Which biaxial strain in the (0001) plane gives BN (P6_3/mmc) a band gap of 4.137 eV, within 0.020 eV? This is found by calculation, with r2SCAN in VASP 6.6.1. Crystal structures were relaxed with r2SCAN+rVV10 before these calculations. Runs are possible only at -1.5, 0, +1.5 and +3 %.

The search begins at -1.5 %, which gives 4.267 eV. The first run used the setting at one end of the range, and its value was too high. Only settings on one side remain, so +1.5 % is next. It gives 4.015 eV.

The last two runs, joined by a straight line, point to about 0.0 %. The run is made at 0 %, the nearest setting, and gives 4.139 eV. That meets the target of 4.137 eV within the tolerance, so no further runs are needed.